To find the shear strain between [1-100] and [11-20] at which AlGa3P4 (R3m) has a minimum direct gap of 1.71 eV (within 0.02 eV), I did a series of PBEsol runs with ABINIT. I should mention that I'm limited to 0, +2.25, +4.5 and +6.75 %, and runs at any other setting aren't possible.

The first run, at +6.75 %, gave 1.37 eV. The opening run took the setting at one limit of the range and fell short. Every remaining candidate therefore lay on one side, and +4.5 % came next, giving 1.50 eV.

Fitting a straight line to the last two runs points to about +0.9 %. The run at 0 %, as close to that as the settings allow, gave 1.71 eV. That falls within the tolerance, so no further runs were needed.